**Finding the share of P replaced by As that gives TaP (I4_1md) a chosen longitudinal speed of sound**

The task is to find the share of P replaced by As at which TaP (I4_1md) has a longitudinal speed of sound of 5.376 km/s, within 0.030 km/s. Calculations with PET-OMAD-S, run in UPET 0.3.1, provide the answer. The available runs cover 0, 25, 50, 75 and 100 % and nothing in between.

Starting from 0 %, the calculation gives 5.521 km/s. The search began at one boundary of the settings, where the value proved too high. Moving to the only side left, it tries 25 % and finds 5.369 km/s.

The value meets the target of 5.376 km/s within the tolerance. The search is complete after two runs. An interpolation between the runs places exactly 5.376 km/s near 23.8 %.